### Tuning the Young's modulus of Fe3Co5 (Amm2) through the share of Co replaced by Ni

We seek the share of Co replaced by Ni at which Fe3Co5 (Amm2) attains a Young's modulus of 213.47 GPa, within 5.00 GPa, using PET-OMat-S calculations in UPET. Calculations are, however, available only at 20, 60, 80 and 100 %, so the answer must be drawn from these settings alone.

We begin at 20 %, which gives 163.52 GPa. At the extreme setting tried first, the value came out too low. This leaves only the settings on one side of it, and of these 60 % is the next to be tried, yielding 212.03 GPa. The result lies within the tolerance, so no further runs are needed.